# Screening of crystals that contain magnesium for a target longitudinal speed of sound

Which of 9 crystals that contain magnesium has a longitudinal speed of sound of 6.645 km/s, to within 0.100 km/s, is determined by calculating one candidate after another with SevenNet-l3i5 in SevenNet. The mean nearest-neighbour distance of each candidate, known from earlier calculations, is listed in the following table.

\begin{tabular}{lrr}
\hline
candidate & structure & mean nearest-neighbour distance (Å) \\
\hline
MgSb2O6 & P4\_2/mnm & 2.0175 \\
La2MgGeO6 & P4/mmm & 2.0574 \\
Mg2TiSn3O10 & Cm & 2.0012 \\
Mg2ZnHgO4 & P4mm & 2.0972 \\
Mg14SiAs & Amm2 & 2.9717 \\
MgTiGeO5 & Amm2 & 1.8965 \\
Mg2Si & antifluorite & 2.7542 \\
MgHg2Te3 & I-4m2 & 2.8555 \\
Mg4TeSeS2 & Cm & 2.5336 \\
\hline
\end{tabular}

Among crystals that contain magnesium, earlier results indicate that the longitudinal speed of sound is mostly lower where the mean nearest-neighbour distance is larger. This trend was used in selecting candidates. The calculation for Mg14SiAs, chosen as the first candidate, gives 4.603 km/s. A crystal with a smaller mean nearest-neighbour distance is required because the result lies below the target. Mg4TeSeS2, with a mean nearest-neighbour distance of 2.5336 Å, is calculated next and gives 4.819 km/s. Since the value is too low, the search moves to a smaller mean nearest-neighbour distance. For La2MgGeO6, with 2.0574 Å, 6.587 km/s is obtained. For La2MgGeO6, the calculated 6.587 km/s meets the target of 6.645 km/s, so no further candidates are calculated.